This search looks among 14 crystals of two elements for one with a minimum direct gap of 8.31 eV, within 0.20 eV. Candidates are calculated one by one with PBEsol0 in VASP 6.6.1. All structures come from an earlier relaxation with r2SCAN. The mean atomic mass is known for all candidates. It is listed below.

```
candidate  structure  mean atomic mass (u)
ZrO2        fluorite                 41.07
NaI        rock salt                 74.95
BeO         P4_2/mnm                 12.51
ZrO2          Pca2_1                 41.07
ZnS         wurtzite                 48.72
ZrO2        P4_2/nmc                 41.07
MgO         P4_2/mnm                 20.15
GeC             P3m1                 42.32
NaCl       rock salt                 29.22
SiO2           I-42d                 20.03
HfO2          Pca2_1                 70.16
SiO2          P3_221                 20.03
BaO         P4_2/mnm                 76.66
SiO2          C222_1                 20.03
```

For crystals of two elements, earlier results link the mean atomic mass and the minimum direct gap. A higher mean atomic mass mostly means a smaller minimum direct gap. The choice of candidates follows this rule. BaO is the first candidate. It gives 3.78 eV. This is under the target. Next is MgO, with a lower mean atomic mass of 20.15 u. The result is 5.75 eV. The result is below the target. The next choice is SiO2 (I-42d), with a lower mean atomic mass of 20.03 u. It gives 8.46 eV. SiO2 (I-42d) meets the target with 8.46 eV. This took three runs.